This section searches 10 crystals of space group P3m1 that contain nitrogen for one with an elastic constant C44 of 139.2 GPa. A deviation of 5.0 GPa is allowed. Each candidate is calculated separately with PET-MAD-S 1.6 in UPET. Earlier calculations provide the formation energy of all candidates. These values are listed below.

\begin{tabular}{lr}
\hline
candidate & formation energy (eV/atom) \\
\hline
Al3SbAsN & -0.318 \\
Hf2WCN2 & -1.009 \\
HfMoCN & -0.867 \\
Zr2MoCN2 & -1.243 \\
Ga3SbAsN & -0.048 \\
Sc3Al3Ga2N8 & -1.435 \\
Al5In2BN8 & -0.980 \\
Al3Ga3AsN5 & -0.837 \\
In3SbAsN & 0.027 \\
YGa2InN4 & -0.657 \\
\hline
\end{tabular}

Among crystals of space group P3m1 that contain nitrogen, a higher formation energy mostly goes with a lower elastic constant C44. This is known from earlier results. It helps us choose the next candidate.

I started with In3SbAsN. The calculation gives 21.8 GPa. The last result is below the target. So I looked for a lower formation energy. Hf2WCN2 has a formation energy of -1.009 eV/atom and gives 142.1 GPa. The result lies within the tolerance. This crystal is the answer, found after two runs.